Calculations with PBE in ABINIT were used to find the pressure at which Sc2SiGeO7 (Cm) has a density of 3.84 g/cm³, within 0.02 g/cm³. Only 0, 4, 8 and 12 GPa are available as settings for these runs.

A value of 3.73 g/cm³ was obtained from the first run, at 0 GPa. It is known that pressure raises the density. With the current value too low, the search was therefore moved to 4 GPa, where 3.83 g/cm³ was found. The target of 3.84 g/cm³ is met within the tolerance, so no further runs were needed.